# Finding a specified minimum direct gap among crystals of three elements

Which of 11 crystals of three elements has a minimum direct gap of 1.4 eV, within 0.1 eV? We answer this by calculating one candidate at a time with BLYP+D3(BJ) in SIESTA. The table below lists the formation energy of each candidate, known from earlier calculations.

| candidate | structure | formation energy (eV/atom) |
|---|---|---|
| Mg2PI | R-3m | -1.1117 |
| MgHg4Te5 | I-4m2 | -0.2416 |
| Ga4Se3S | R3m | -0.6727 |
| Sr2PI | R-3m | -1.9268 |
| Zn5TeSe4 | I-4m2 | -0.5609 |
| Ag3PS4 | I-42m | -0.2625 |
| MgHg4S5 | I-4m2 | -0.8012 |
| Ca2PI | R-3m | -1.9052 |
| SrCaH4 | Pmc2_1 | -0.8726 |
| Ba2PI | R-3m | -1.9129 |
| In2SeS | R3m | -0.6462 |

For crystals of three elements, earlier results indicate that the minimum direct gap is mostly smaller when the formation energy is higher. The next candidate is chosen with this in mind. For Ga4Se3S, the first candidate, the minimum direct gap is 0.5 eV. The result is below the target. We therefore choose a candidate with a lower formation energy, namely Mg2PI (-1.1117 eV/atom), and obtain 1.4 eV. This value matches the target of 1.4 eV, so the crystal is the one sought, and we stop here.